For LiCl (rock salt), the biaxial strain in the (110) plane is varied until the minimum direct gap lies within 0.03 eV of 5.96 eV. The minimum direct gap at each setting is calculated with PBEsol in Quantum ESPRESSO. Runs are available only at 0, +1.5, +3 and +4.5 %.

At 0 %, the starting point, the result is 6.35 eV. The starting run, at the edge of the range, returned a value above the target. This leaves settings on a single side. The run with +3 % follows and yields 5.96 eV. The search is complete after two runs, since this value is within the tolerance.